Among 10 crystals that contain sulfur, a crystal is sought whose minimum direct gap is 2.07 eV ± 0.07 eV. Candidates are calculated one by one with PBE+D4 in CP2K. The formation energy of each candidate is known from earlier calculations and is listed below.

| candidate | formation energy (eV/atom) |
|---|---|
| Zn3CdS4 (Amm2) | -0.828 |
| K3SbS4 (I-43m) | -0.934 |
| CdS5 (Pmn2_1) | -0.095 |
| CaSO4 (F-43m) | -2.040 |
| CdHgS2 (P-4m2) | -0.484 |
| Cu2BiSbS4 (P2_1/m) | -0.351 |
| Mg5ZnS6 (Cmmm) | -1.447 |
| MgZn3CdS5 (R3m) | -0.973 |
| In2SeS (P-6m2) | -0.563 |
| In2SeS (P-3m1) | -0.561 |

Earlier results for crystals that contain sulfur show that those with a higher formation energy mostly have a smaller minimum direct gap. This guides the choice of the next candidate.

Run 1: CaSO4, 5.09 eV.

Since the value lies above the target, Zn3CdS4 is chosen for its higher formation energy of -0.828 eV/atom. It yields 1.76 eV.

A linear estimate gives about -0.941 eV/atom for the formation energy required. Among the candidates not yet calculated, K3SbS4 is closest at -0.934 eV/atom. Its result is 2.04 eV.

The tolerance is met, and this crystal is the one looked for. The search took three runs.